## Uniaxial stress of Na2Se (antifluorite) as a function of strain along [001] under uniaxial stress

Calculations with rSCAN in VASP are used to find the strain along [001] under uniaxial stress that gives Na2Se (antifluorite) a uniaxial stress of -0.84 GPa, with a tolerance of 0.10 GPa. Runs are available at -3, -1.5, +1.5 and +3 % and at no intermediate or further settings.

At +1.5 %, the first calculation gives 0.66 GPa. So far the result is too high. From physics, more stretching needs more tensile stress. Accordingly, -3 % was run next, and it gave -1.21 GPa. A linear estimate based on the last two runs gives -2.1 %. This is rounded to the nearest available setting, -1.5 %, which gives -0.55 GPa. The results for the neighbouring settings -3 % and -1.5 % enclose -0.84 GPa, but both miss it by more than the tolerance. The search therefore finds no suitable setting. The closest value is -0.55 GPa for -1.5 %, and a straight line between the two results gives about -2.2 %.